Of 9 crystals that contain titanium, I want the one whose elastic constant C33 is 493 GPa, within 10 GPa. Calculations with MACE-MPA-0 in MACE 0.3.16 are done for one candidate at a time. The volume per atom of each candidate is known from earlier calculations and is listed below.

| candidate | volume per atom (Å³) |
|---|---|
| Ti2BrN (P-6m2) | 13.9 |
| Ti6CoCu (P-6m2) | 15.2 |
| ZrTi2NbN4 (P4mm) | 10.7 |
| Ti3Al2Mo (P-3m1) | 15.8 |
| HfTi2N2O (I4mm) | 10.6 |
| Ba2HfTiO6 (P4/mmm) | 14.0 |
| TiNbCN (P3m1) | 10.8 |
| Ti6SiGe2 (P-62m) | 16.0 |
| TiVCN (P3m1) | 9.2 |

Earlier results for crystals that contain titanium show that those with a larger volume per atom mostly have a lower elastic constant C33. This guides the choice of the next candidate. I start with ZrTi2NbN4, which gives 430 GPa. Since the value is too low, a smaller volume per atom is needed. TiVCN has 9.2 Å³ and gives 493 GPa. That matches the target of 493 GPa, and the search stops after two runs.